**BN (single layer): choosing the share of B replaced by Al to reach a target lattice parameter a**

This section describes a search: at which share of B replaced by Al does the lattice parameter a of BN (single layer) come to 2.59 Å, within 0.03 Å? The calculations were done with PBE+D3, using CP2K 2026.2. For this question the available settings are 0, 25, 50 and 75 %. Intermediate values cannot be run.

The search begins at 25 %, with a result of 2.68 Å. The result lies above the target, but a single run says nothing about the direction. A second run at 75 % gives 2.97 Å. Following a straight line through the last two runs leads to roughly 9 %. The closest available setting, 0 %, yields 2.51 Å. This search finds no suitable setting. The results for 0 % and 25 % lie on opposite sides of 2.59 Å, and neither is within the tolerance. The nearer is 0 %, at 2.51 Å. If the result changes linearly between them, the target corresponds to about 12 %.